## The formation energy of crystals that contain vanadium: finding a match to a target

With r2SCAN+D3(BJ) in VASP 6.6.1, the formation energy of 11 crystals that contain vanadium is calculated in turn to find one within 0.030 eV/atom of −0.926 eV/atom.

Known values of mean nearest-neighbour distance from earlier calculations:

```
candidate	structure	mean nearest-neighbour distance (Å)
VPtTe2S2	P2/m	2.49
Ti2VTe2S4	C2/m	2.43
VSe2	R3m	2.49
VMo3Te2S6	Pm	2.44
VO4	C2/c	1.55
HfTiVTe2S4	Cm	2.48
VClO	Pmmn	2.10
VReMo2S8	Pmm2	2.37
VSn2Se6	R-3	2.55
VPt2Te3Se3	P3m1	2.59
VWMo2S8	Pmm2	2.38
```

In earlier results for crystals that contain vanadium, mean nearest-neighbour distance and formation energy mostly rise together, a larger mean nearest-neighbour distance coming with a higher formation energy. The next candidate is chosen accordingly.

For VSn2Se6, the first candidate, the formation energy is −0.487 eV/atom. This is above the target. A candidate with a smaller mean nearest-neighbour distance should help, and VReMo2S8 has one, at 2.37 Å. Its result is −0.915 eV/atom. The search therefore ends here with the crystal sought.